Among 17 crystals of two elements, one is to be found whose density equals 2.79 g/cm³ within a tolerance of 0.50 g/cm³. The candidates are calculated one after another, with PBEsol+D3(BJ) in VASP.

Below, each candidate is listed together with its known mean atomic mass.

| candidate | mean atomic mass (u) |
|---|---|
| LiIn (Fd-3m) | 61 |
| In2Au (antifluorite) | 142 |
| Na3In (Fm-3m) | 46 |
| Ta2Se (P4/nmm) | 147 |
| Al2Cu (P4/mmm) | 39 |
| ZnO (wurtzite) | 41 |
| BiTe (R-3m) | 168 |
| HgSe (zinc blende) | 140 |
| PtS2 (CdI2 type) | 86 |
| YPt3 (Cu3Au type) | 169 |
| LaHg (CsCl type) | 170 |
| Li2Se (antifluorite) | 31 |
| In3Sb (Cu3Au type) | 117 |
| WSe2 (P6_3/mmc) | 114 |
| TiTe2 (P4/mmm) | 101 |
| WC (WC type) | 98 |
| TiTe2 (CdI2 type) | 101 |

The selection is guided by earlier results for crystals of two elements, in which a higher mean atomic mass mostly accompanies a higher density.

For WSe2, taken first, the density comes out as 10.08 g/cm³.

This is too high, so a crystal with a lower mean atomic mass is taken next: Li2Se, whose mean atomic mass is 31 u. It gives 3.13 g/cm³.

This result is within the tolerance of the target, so the search among the crystals is complete.